The volume per atom of Al3InN4 (I4/mmm) depends on the strain along [001] under uniaxial stress. The setting at which it reaches 9.55 Å³, within 0.01 Å³, is located here by calculations with r2SCAN in VASP. It should be understood that results can be obtained solely at -1.2, 0, +1.2 and +2.4 %.

At 0 %, the starting point, the result is 9.51 Å³. At this stage the result is too low. It is known that stretching a crystal usually gives it more volume, and the search therefore moves to +2.4 %, where the value is 9.60 Å³. A linear estimate from the last two results places the target near +1.1 %. The run is therefore made at +1.2 %, the closest setting available, and yields 9.55 Å³. The result is thus close enough to the target, and the search is complete after three runs.